Finding the biaxial strain in the plane normal to [001] that gives HfS2 (CdI2 type) a desired band gap

Using the unnamed code with PBE+D3(BJ), we looked for the biaxial strain in the plane normal to [001] at which HfS2 (CdI2 type) attains a band gap of 0.91 eV, accepting results within 0.03 eV. Runs are available at -4.02, -0.18, 0 and +1.22 % and at no other settings.

Our first calculation was done at 0 %. It yields 0.85 eV. This is too low. We needed a second point to see which direction helps and chose −4.02 %, which gives 0.37 eV. That step moved away from the target, so we turned around and tried +1.22 %, which yields 0.92 eV. That result lies within the tolerance, and no further runs were needed. The search took three runs in total.